Biaxial strain in the (0001) plane as a control on the mean nearest-neighbour distance of LiNbO3 (R3c)

The aim is to find the biaxial strain in the (0001) plane at which LiNbO3 (R3c) attains a mean nearest-neighbour distance of 1.947 Å, to within 0.001 Å. Calculations with RPBE in VASP 6.6.1 provide the answer. We restrict the runs to -1.5, -0.75, 0, +0.75 and +1.5 %, and no intermediate settings are computed.

The first run, at +0.75 %, gives 1.953 Å. The search now has a value that is too high. Because stretching a crystal usually moves its atoms apart, it turns to -0.75 %, and this run produces 1.940 Å. A straight line through the last two runs reaches the target at about +0.06 %. The nearest available setting is 0 %, and it gives 1.946 Å. This is within the tolerance of the target value, so the search ends.